To find a band gap of 0.811 eV, within 0.200 eV, among 13 crystals of space group F-43m, we evaluate the candidates one at a time with HSE06@PBE in GPAW 26.7.0. A prior relaxation with PBEsol supplies the crystal structures for these calculations.

The following table gives the known mean atomic mass of all candidates.

| candidate | mean atomic mass (u) |
|---|---|
| KBaNbPbO6 | 57.3 |
| Cd4SiSnO8 | 51.7 |
| CsKAgSbCl6 | 61.4 |
| CaLiNbSnO6 | 35.5 |
| Zn8SeS6O | 50.6 |
| Mg4TeO7 | 28.1 |
| BaSeO4 | 46.7 |
| CaSeO4 | 30.5 |
| CsRbInAgCl6 | 65.4 |
| RbNaPtI6 | 118.3 |
| RbKPtI6 | 120.1 |
| SrSeO4 | 38.4 |
| MgZnAl4S8 | 32.4 |

The choice follows a trend from earlier results for crystals of space group F-43m: those with a higher mean atomic mass mostly have a smaller band gap.

For the first candidate, Cd4SiSnO8, the calculation gives 2.143 eV. The value lies above the target, and CsRbInAgCl6, with a higher mean atomic mass of 65.4 u, comes next. The calculation yields 2.244 eV. For CsRbInAgCl6, the value moves the wrong way despite its mean atomic mass, which shows the limits of the rule of thumb. The search continues. To bring the result down, the next candidate is RbNaPtI6, whose mean atomic mass of 118.3 u is higher. It gives 0.872 eV. This meets the target of 0.811 eV, so this crystal is the one sought.